Which of 8 crystals of two elements has a Fermi velocity of 4.561 ×10⁵ m/s, within 0.100 ×10⁵ m/s? The Fermi velocity is calculated for one candidate at a time, with PW91 in FLEUR. Before the calculations, all structures were relaxed with PBE+D3(BJ). The mean atomic mass of each candidate is already known. It is listed below.

| candidate | mean atomic mass (u) |
|---|---|
| TiTe2 (CdI2 type) | 101.0 |
| PtTe2 (CdI2 type) | 150.1 |
| HfTe2 (CdI2 type) | 144.6 |
| ZrTe2 (CdI2 type) | 115.5 |
| PtSe2 (CdI2 type) | 117.7 |
| PtTe (R-3m) | 161.3 |
| TiS2 (CdI2 type) | 37.3 |
| InTe (NiAs type) | 121.2 |

For crystals of two elements, earlier results link a higher mean atomic mass with a higher Fermi velocity in most cases. The choice of the next candidate followed this rule. First, TiS2 is tried. It gives a Fermi velocity of 3.337 ×10⁵ m/s. This falls short of the target. TiTe2 is chosen next, since its mean atomic mass of 101.0 u is higher. The result is 4.561 ×10⁵ m/s. The crystal meets the condition. The search took two runs.